Adjustment of the biaxial strain in the (001) plane to reach a chosen mean nearest-neighbour distance for Be2SiSnP4 (I-4)

For Be2SiSnP4 (I-4), we look for the biaxial strain in the (001) plane giving a mean nearest-neighbour distance of 2.2390 Å, accepting results within 0.0010 Å. The calculations use vdW-DF3-opt1 in Quantum ESPRESSO 7.5. The workflow supports runs at the following settings only: 0, +1, +2 and +3 %.

A first calculation at 0 % returns 2.2220 Å. At this point the result is too low. It is known that stretching a crystal usually moves its atoms apart, so the search moves to +2 %, obtaining 2.2394 Å.

This lies within the tolerance, so the search ends. An interpolation between the runs puts the exact target of 2.2390 Å at roughly +1.95 %.